The maximum zone-centre phonon frequency without LO shift of crystals of space group Fm-3m and the search for a specified value

The question addressed is which of 10 crystals of space group Fm-3m reaches a maximum zone-centre phonon frequency without LO shift of 475 cm⁻¹, within 20 cm⁻¹. The maximum zone-centre phonon frequency without LO shift is obtained candidate by candidate from PBE calculations in Quantum ESPRESSO 7.5. Earlier calculations provide the volume per atom for every candidate, as given in the following table.

| candidate | volume per atom (Å³) |
|---|---|
| Na2NiF6 | 12.80 |
| Cs2PbCl6 | 35.37 |
| Na3P | 21.44 |
| Cs2SnCl6 | 34.46 |
| TiNiF6 | 14.72 |
| Cs2GeCl6 | 32.98 |
| RbKCd2F6 | 18.02 |
| Rb2PdCl6 | 29.49 |
| CaMoPb2O6 | 14.53 |
| Sr2TiPbO6 | 13.81 |

Among crystals of space group Fm-3m, a larger volume per atom has in earlier results mostly gone with a lower maximum zone-centre phonon frequency without LO shift, and the selection is guided accordingly.

Cs2GeCl6 is calculated first. Its maximum zone-centre phonon frequency without LO shift is 282 cm⁻¹.

As the result falls short of the target, the next candidate should have a smaller volume per atom. Rb2PdCl6, at 29.49 Å³, is chosen and yields 324 cm⁻¹.

According to a linear estimate based on the last two results, the target corresponds to a volume per atom of about 16.94 Å³. RbKCd2F6, at 18.02 Å³, is the closest candidate remaining and gives 474 cm⁻¹.

This crystal therefore meets the target of 475 cm⁻¹, and the search concludes after three runs.